## Finding the right pressure for the lattice parameter a of NiSi2 (fluorite)

The lattice parameter a of NiSi2 (fluorite) should come to 5.397 Å, within 0.003 Å. The question is which pressure achieves this, and PBE calculations in VASP 6.6.1 settle it. Runs were possible at a fixed set of values, namely 0, 1.5, 3 and 4.5 GPa.

A first run at 0 GPa returns 5.445 Å.

The value stands too high at this point. Because pressure usually shortens the lattice parameters, the right move is clear. The search goes to 3 GPa. There it finds 5.408 Å.

By a linear estimate, the target lies near 3.9 GPa. The next run uses the closest setting, 4.5 GPa. It returns 5.391 Å.

The target of 5.397 Å sits between two neighbouring settings, 3 GPa and 4.5 GPa. Both results stay outside the tolerance. So the search ends without a hit. The closest result belongs to 4.5 GPa: 5.391 Å. A straight line between the two points meets the target at about 4.0 GPa.